### Searching films that contain tin for a target band gap

Among 12 films that contain tin, we seek one with a band gap of 2.0 eV, allowing a deviation of 0.1 eV. Each candidate is calculated separately with PBE, using VASP.

The following table lists the candidates together with their mean nearest-neighbour distance, which earlier calculations had already provided.

```
candidate       crystal structure    film  mean nearest-neighbour distance (Å)
SnTe(110)               rock salt   6.8 Å                                 3.12
TiSnS4(110)                  Imma   7.6 Å                                 2.40
SnO2(001)                I4_1/amd  20.8 Å                                 2.09
CdSnBiP(11-20)                R3m   4.5 Å                                 2.58
SnSb(100)                   I-4m2  12.1 Å                                 3.04
Sr2ZrSnO6(100)               I4/m   8.7 Å                                 2.13
GeSnO4(110)                I4_1md   4.7 Å                                 1.89
SnPbTe2(110)               P4/mmm  13.0 Å                                 3.08
Ga3Sn(010)                     Cm   5.2 Å                                 2.61
SnPb2SeS2(010)                 Cm   6.4 Å                                 2.66
HfSnO4(010)                  Cmmm  13.8 Å                                 2.03
ZnSnO3(001)                  C2/m  15.3 Å                                 1.99
```

Earlier results for films that contain tin show that those with a larger mean nearest-neighbour distance mostly have a smaller band gap, and this guided the choice of candidates.

Calculating SnO2(001) first yields a band gap of 0.0 eV. Since the value lies below the target, the search moves to a smaller mean nearest-neighbour distance and takes GeSnO4(110) (1.89 Å), which yields 2.0 eV. This crystal is the one that was looked for, and the search stopped here.